Which of the crystals of three elements has the wanted volume per atom

The task is to find, among 12 crystals of three elements, one with a volume per atom of 11.3 Å³, within 0.6 Å³. Candidates are calculated one by one with PET-MAD-S 1.6 in UPET 0.3.1.

For guidance, here is the known mean atomic mass of each candidate:

| candidate | mean atomic mass (u) |
|---|---|
| In4As3P (I-42m) | 89.38 |
| GaBSb2 (P3m1) | 81.01 |
| Ta2AlCu (Pmmm) | 113.11 |
| HfSi5N8 (Pm) | 30.78 |
| MgPbF4 (Pmn2_1) | 51.25 |
| TiCrP (P-62m) | 43.61 |
| Hf2SiN4 (I-42d) | 63.01 |
| Pb2SbBr (P3m1) | 154.02 |
| ZnSnO3 (C2/m) | 46.42 |
| Sn4Se3S (Pmmm) | 92.98 |
| Li2CuGe (F-43m) | 37.51 |
| TaCu3S4 (I-42m) | 62.48 |

Earlier results for crystals of three elements show that a higher mean atomic mass mostly goes with a larger volume per atom. This guides the choice among these candidates.

1. The first candidate is MgPbF4. Its volume per atom comes out at 13.0 Å³.
2. Too high. Next comes TiCrP, whose mean atomic mass is lower at 43.61 u. Its result is 12.7 Å³.
3. The result is above the target, so we pick a crystal with a lower mean atomic mass. This is Li2CuGe, with 37.51 u. It yields 12.9 Å³.
4. Contrary to the rule of thumb, Li2CuGe moved the result away from the target. The mean atomic mass does not account for everything. More candidates follow. Since the result is too high, the next choice is HfSi5N8, with a lower mean atomic mass of 30.78 u. The calculation gives 11.4 Å³.

The result matches the target within the tolerance. The search ends with this crystal after four runs.